### The density of AgNO2 (Imm2) versus the strain along [100] under uniaxial stress, and where it meets the target

Which strain along [100] under uniaxial stress brings the density of AgNO2 (Imm2) to 4.71 g/cm³, give or take 0.01 g/cm³? The calculations below, done with rVV10 in the unnamed plane-wave code, settle it. Keep in mind that calculations could only be done for -1.2, 0, +1.2 and +2.4 %.

At +2.4 %, the first calculation comes out at 4.63 g/cm³. Given that stretching a crystal usually lowers its density and that the result is too low, 0 % is next. That run returned 4.68 g/cm³. From a linear estimate through the last two runs, the target should be near -1.4 %. The closest available setting, -1.2 %, gives 4.71 g/cm³. That matches 4.71 g/cm³ within tolerance, so the search is done.